# The minimum direct gap of sheets that contain tellurium: selecting a candidate with a desired value

To find a crystal with a minimum direct gap of 0.822 eV, within 0.050 eV, among 15 sheets that contain tellurium, the candidates are calculated successively with rev-vdW-DF2 in VASP. The candidates, together with their mean nearest-neighbour distances from earlier calculations, are listed below.

| candidate | form | mean nearest-neighbour distance (Å) |
|---|---|---|
| Mo4Te2SeS5 | single layer | 2.47 |
| Sc2Te2Se | single layer | 2.83 |
| CdPTe3 | 2 layers | 2.54 |
| Sc2BiSbTe6 | single layer | 2.94 |
| BiSb3Te3S3 | single layer | 2.84 |
| SnBiSbTe4 | parallel, Te over Sb | 3.10 |
| Pb2TeSe | single layer | 2.97 |
| PtTeSe | single layer | 2.60 |
| HgPbTe2 | parallel, Te over Te | 2.91 |
| BiTeCl | 3 layers | 2.98 |
| GeBi2Te4 | 2 layers | 3.04 |
| BiSb3Te3Se3 | single layer | 2.91 |
| W2TeS3 | 2 layers | 2.46 |
| Ga2TeSe | parallel, Te over a hollow | 2.52 |
| Ga2TeS | single layer | 2.48 |

In earlier results for sheets that contain tellurium, the mean nearest-neighbour distance and the minimum direct gap mostly move in opposite directions, those with a larger mean nearest-neighbour distance having a smaller minimum direct gap. This serves as a guide to the choice.

The first calculation, for BiTeCl, gives a minimum direct gap of 0.262 eV.

This result is too low, so a crystal with a smaller mean nearest-neighbour distance is taken next: CdPTe3, with a mean nearest-neighbour distance of 2.54 Å. It gives 0.579 eV.

Since the value falls short of the target, the next candidate should have a smaller mean nearest-neighbour distance. The choice falls on W2TeS3 (2.46 Å), which gives 1.495 eV.

A straight line through the preceding two results meets the target at a mean nearest-neighbour distance of approximately 2.52 Å. The candidate closest to this is Ga2TeSe, with 2.52 Å, and it yields 0.854 eV.

With this value, the crystal meets the target of 0.822 eV and the search is complete after four runs.